**Searching among crystals that contain lithium for a crystal with a chosen longitudinal speed of sound**

Among 10 crystals that contain lithium, one with a longitudinal speed of sound of 4.861 km/s within 0.050 km/s is sought. The calculations use PET-OMAD-S+D3(BJ) in UPET 0.3.1, one candidate at a time. Listed here is volume per atom for the candidates, as found in earlier calculations.

```
candidate         volume per atom (Å³)
LiGaSe2 (P-3m1)                 18.007
Na3LiVInO6 (P1)                 13.890
LiBr (rock salt)                18.677
Li2BiSbO6 (R3)                  11.426
LiGaSeS (P2/m)                  16.803
LiGaSeS (P2/c)                  16.732
NaLi3VInO6 (P1)                 11.704
LiTaO3 (P4/mbm)                 11.090
Li2VBiO6 (R3)                   10.492
LiBr (wurtzite)                 23.176
```

Guiding the choice is a rule from earlier results for crystals that contain lithium: as volume per atom rises, longitudinal speed of sound mostly falls. A first calculation on Na3LiVInO6 yields 4.343 km/s. Since the result is too low, Li2BiSbO6 is chosen next for its smaller volume per atom of 11.426 Å³, and it gives 4.340 km/s. The result for Li2BiSbO6 moved away from the target, against the rule of thumb, so volume per atom is not all that counts. The search goes on. Since the result is too low, Li2VBiO6 is chosen next for its smaller volume per atom of 10.492 Å³, and it gives 4.889 km/s. The search is complete after three runs, since this crystal meets the target.